## La2ScAlO6 (R-3): volume per atom against biaxial strain in the (0001) plane

For La2ScAlO6 (R-3), the volume per atom depends on the biaxial strain in the (0001) plane. Using PBEsol in VASP 6.6.1, we search for the biaxial strain in the (0001) plane that gives 11.60 Å³, within 0.03 Å³. Consider only -2, -1, 0, +1 and +2 %, since runs at any other setting are not possible here.

Start with 0 %. The result is 11.90 Å³. The current result is too high. It is known that stretching a crystal usually gives it more volume. The search therefore moves to -2 %, which gives 11.61 Å³. The value is accepted. In total, two runs were made.